**On the choice of strain along [1-100] under uniaxial stress that gives Ti2CN (R-3m) a desired transverse strain**

For Ti2CN (R-3m), the aim is to find the strain along [1-100] under uniaxial stress at which the transverse strain comes to −0.464 % within 0.050 %. Calculations with PBE, carried out in VASP, settle the matter. It should be kept in mind that the available settings are restricted to -2.4, -1.2, +1.2 and +2.4 %, and no calculation can be performed between or beyond them.

A first calculation at −1.2 % yields 0.261 %.
It is known that a crystal that is stretched in one direction usually shrinks across it. With the current value too high, this fixes the side on which the search must continue, and the run with +1.2 % returned −0.247 %.
Drawing a straight line through the last two points, one expects the target near +2.2 %. The run at +2.4 %, the nearest setting to this, yields −0.477 %.
The value is within the tolerance, so the search stops at this point.